A density of 8.32 g/cm³, to within 0.30 g/cm³, is wanted from among 12 crystals that contain copper. The density is worked out in VASP 6.6.1 with PBE, one crystal at a time.

Known in advance for every candidate is its mean atomic mass, given here.

| candidate | structure | mean atomic mass (u) |
|---|---|---|
| InCuAg4Sn2 | Pm | 105.91 |
| Cu4SnAs4 | P-43m | 74.73 |
| LaCuNCl | R3m | 62.98 |
| CuRh2Mo2 | I4mm | 92.25 |
| NiCu3Pt2Ir3 | P31m | 135.13 |
| In2Cu | I4/mmm | 97.73 |
| ZrZnCu2S4 | I-4 | 51.49 |
| Cu2AgSn | Ama2 | 88.42 |
| SrCuSb | P6_3/mmc | 90.98 |
| In3NiCu | P3m1 | 93.34 |
| BaSrCu4B4O12 | I422 | 32.47 |
| Cu2SnO3 | Cc | 48.97 |

Earlier results for crystals that contain copper show that those with a higher mean atomic mass mostly have a higher density. This guides the choice here, though the rule is drawn from crystals that contain copper only.

The search starts with InCuAg4Sn2, whose density comes out at 8.74 g/cm³. Too high. The next candidate should have a lower mean atomic mass, so In3NiCu (93.34 u) is tried. It gives 8.14 g/cm³. This is the crystal that was looked for, so the search ends here.